The density of ZrO2 (Pca2_1) should come to 5.966 g/cm³, give or take 0.020 g/cm³. We vary the biaxial strain in the (010) plane and compute the density with r2SCAN in VASP. Calculations exist for -3, -1.5, 0, +1.5 and +3 % and for no other settings.

A first calculation at +1.5 % returns 5.862 g/cm³. The value so far is too low. Since stretching a crystal usually lowers its density, the next setting is -1.5 %. It gives 6.099 g/cm³. A linear estimate from the last two runs points to about +0.2 %. We run the nearest setting, 0 %, and get 5.979 g/cm³. That matches 5.966 g/cm³ within the tolerance, and the search is done.